The goal here is to find the strain along [100] under uniaxial stress at which Si4GeSnN8 (Pm) has a uniaxial stress of 0.89 GPa, within 0.20 GPa. We answer this with PBEsol, using VASP. The runs can only be made at the following settings: -1, -0.5, +0.5 and +1 %.

The first run, at +1 %, gives 1.89 GPa. We know that more stretching needs more tensile stress. With the current value too high, this points to -0.5 % as the next setting, which gives -0.93 GPa. If we draw a straight line through the last two results, it meets the target at roughly +0.47 %. We use the closest setting, +0.5 %, and obtain 0.94 GPa. This is within the tolerance, so the search ends after three runs.